# Which of the crystals of space group P2/m that contain carbon has the wanted density of states near the Fermi level

Among 10 crystals of space group P2/m that contain carbon, which one has a density of states near the Fermi level of 0.46 states/eV per atom to within 0.01 states/eV per atom? We calculate the density of states near the Fermi level with PBEsol in VASP 6.6.1, taking one candidate at a time. As a guide, the following table lists the known mean atomic mass of each candidate.

```
candidate  mean atomic mass (u)
HfTa2NbC4                    85
CrMoC2S2                     39
ZrHfCN                       74
SrNb2C2                      59
TiTa2VC4                     64
TiTa2NbC4                    69
CrMoTe2C2                    71
Ta2W2CN                     126
CrMoSe2C2                    55
TaNbC                        95
```

Among crystals of space group P2/m that contain carbon, a higher mean atomic mass mostly goes with a lower density of states near the Fermi level, as earlier results show. This tells us which candidates to try first.

The search opens with SrNb2C2, which gives 0.58 states/eV per atom. Since the value is too high, we choose HfTa2NbC4, which has a higher mean atomic mass of 85 u. The calculation yields 0.31 states/eV per atom. Drawing a straight line through the last two results, we expect the target near a mean atomic mass of 71 u. The closest remaining candidate is CrMoTe2C2 (71 u), which yields 0.45 states/eV per atom. With this value inside the tolerance, the search is complete after three runs, and this crystal is the one sought.